# Required share of As replaced by P for a given lattice parameter a of TaAs (I4_1md)

I need the share of As replaced by P at which TaAs (I4_1md) has a lattice parameter a of 3.384 Å, with a tolerance of 0.007 Å. To find it I ran PBE calculations in the unnamed code at several settings. Only the following settings can be run: 0, 25, 50, 75 and 100 %.

Starting point: 75 %, with a result of 3.370 Å. The value is below the target. With only one point I cannot tell which way to move, so I ran a second calculation at 25 %, which gives 3.433 Å. Somewhere between 25 % and 75 % the result should pass the target. At 50 %, inside that range, I get 3.403 Å. The search ends without a match. Between the neighbouring settings 50 % and 75 % the result crosses 3.384 Å, but neither run is within tolerance. I record 75 % as the closest, with 3.370 Å, and estimate by straight-line interpolation that 3.384 Å would be reached at about 64 %.